We searched 13 crystals that contain boron for one with a minimum direct gap of 1.42 eV (within 0.10 eV). Candidates were calculated one after another with PBE in FLEUR. Before these calculations, all structures had already been relaxed with PBEsol. Each candidate's mean atomic mass was available before the search:

```
candidate         mean atomic mass (u)
AlBN2 (R3m)                         16
BN (zinc blende)                    12
AlBP2 (R3m)                         25
BC2N (Pmm2)                         12
B3PN2 (I-4m2)                       15
Al2BN3 (P-3m1)                      18
AlBAs2 (R3m)                        47
B2PN (R3m)                          17
GaBP2 (P3m1)                        36
Sc2BN3 (Immm)                       24
ScGaB2N4 (Amm2)                     24
AlB2AsP2 (I-4m2)                    31
AlB3N4 (P-43m)                      14
```

Among crystals that contain boron, a higher mean atomic mass had mostly gone with a smaller minimum direct gap in earlier results, and we chose candidates accordingly.

A first calculation for Al2BN3 gave 3.97 eV. The value was above the target. We moved to a higher mean atomic mass and took AlB2AsP2 (31 u), which gave 0.65 eV. Following a straight line through the last two points, we aimed for a mean atomic mass of about 28 u. The nearest remaining crystal, AlBP2 at 25 u, gave 1.51 eV. This was the crystal we were looking for, so the search ended after three runs.